**Picking one of the crystals that contain boron by its effective electron mass**

Among 11 crystals that contain boron, we looked for one with an effective electron mass of 0.23 mₑ, within 0.02 mₑ. The effective electron mass was calculated with PBE in CP2K 2026.2, candidate by candidate. Earlier calculations gave the band gap of each candidate. The table lists them.

```
candidate   structure  band gap (eV)
GaBPN            P3m1            0.4
Sc3AlB2N6          Cm            1.7
Ag3BO3           R-3c            0.9
AlB3P2N2         P3m1            0.8
LaGa3B4O12        R32            4.2
Na2ZrAlBO6        R3m            3.0
Al2Ga2BP5         R3m            0.8
Ga2BP3             Cc            1.2
ScGa2BN4           Pm            2.2
AlB3P2N2          R3m            0.9
InBO3            Pmmn            1.7
```

Among crystals that contain boron, a larger band gap had mostly gone with a larger effective electron mass in earlier results. We used this to choose.

The first candidate was LaGa3B4O12. Its effective electron mass came out as 0.62 mₑ. Too high. The next candidate needed a smaller band gap. Na2ZrAlBO6 had 3.0 eV and gave 0.49 mₑ. Fitting a straight line to the last two results gave a band gap of about 0.6 eV. The next run was on GaBPN, with 0.4 eV. The value was 0.22 mₑ. That result lay within the tolerance. This was the crystal looked for, found after three runs.